The question is which of 12 crystals that contain iridium has a net spin moment per atom of 1.18 μB, within 0.04 μB. The net spin moment per atom is calculated for one candidate at a time with r2SCAN in VASP. The density of states near the Fermi level of each candidate is known from earlier calculations and is listed below.

```
candidate     structure  DOS within 0.2 eV of the Fermi level (states/eV per atom)
CoCuAgIr           P3m1                                                        0.6
CoCuRhIr           P3m1                                                        0.6
HfFeIr6           Fm-3m                                                        0.9
Ni4Ir5           I4/mmm                                                        1.0
Al4CoPtIr2         Cmmm                                                        0.2
FeNi2Ir3Si3        P3m1                                                        0.5
Co7Ir3             P3m1                                                        0.9
IrWO5              Amm2                                                        0.2
CrIr3        Cu3Au type                                                        0.7
Ca2IrSnO6        P4/mmm                                                        0.2
IrRu          CsCl type                                                        1.1
AuIr          CsCl type                                                        0.9
```

Earlier results for crystals that contain iridium show that those with a higher density of states near the Fermi level mostly have a larger net spin moment per atom. This guides the choice of the next candidate.

The first candidate is Ca2IrSnO6, and its net spin moment per atom comes out as 0.09 μB. The result is below the target. I turn to a crystal with a higher density of states near the Fermi level, Ni4Ir5 (1.0 states/eV per atom), which gives 0.56 μB. That is too low, so the next candidate should have a higher density of states near the Fermi level: IrRu, with 1.1 states/eV per atom. It gives 1.18 μB. That matches the target of 1.18 μB, and the search stops after three runs.